Our target is an elastic constant C13 of 8.4 GPa, with a tolerance of 1.0 GPa, somewhere among 15 crystals that contain antimony. We calculate the candidates one by one with r2SCAN in VASP.

For each candidate, the mean nearest-neighbour distance is already available from earlier calculations. The values are as follows.

```
candidate           mean nearest-neighbour distance (Å)
AlCdSbSe (R3m)                                    2.555
In2SbAs (P-4m2)                                   2.715
MgSb2O6 (P4_2/mnm)                                1.991
Al2SbAs (P-4m2)                                   2.537
AlHgSbSe (R3m)                                    2.545
Al4SbAs2P (P3m1)                                  2.456
GaHgSbSe (R3m)                                    2.560
Ga2SbAs (P3m1)                                    2.513
AgSbS2 (R3m)                                      2.566
Al6SbAs5 (P3m1)                                   2.471
Al2InSb3 (P3m1)                                   2.698
Ga3SbAs2 (I-4m2)                                  2.503
RuSbO3 (R3c)                                      2.079
AlIn3Sb3N (P3m1)                                  2.538
CsHgSb (P6_3/mmc)                                 3.247
```

The search is guided by a trend seen in earlier results for crystals that contain antimony. Those with a larger mean nearest-neighbour distance mostly have a lower elastic constant C13.

The search begins with Ga3SbAs2, whose elastic constant C13 is 45.5 GPa. That is too high, so the next candidate has a larger mean nearest-neighbour distance: In2SbAs, with 2.715 Å. It gives 38.7 GPa. The result is above the target. We move to a crystal with a larger mean nearest-neighbour distance, CsHgSb at 3.247 Å, and obtain 8.4 GPa. This crystal therefore meets the target of 8.4 GPa, and the search is complete after three runs.